Using GPAW with rSCAN, we locate the strain along [1-100] under uniaxial stress at which Si2Ge (P-3m1) reaches a density of 3.42 g/cm³ to within 0.01 g/cm³. The available settings are limited to -2.4, -1.2, 0, +1.2 and +2.4 %.

The first run, at 0 %, gives 3.40 g/cm³. The current value is too low. Since stretching a crystal usually lowers its density, the next run uses -1.2 % and gives 3.42 g/cm³. The search therefore ends after two runs, since the result falls within the tolerance.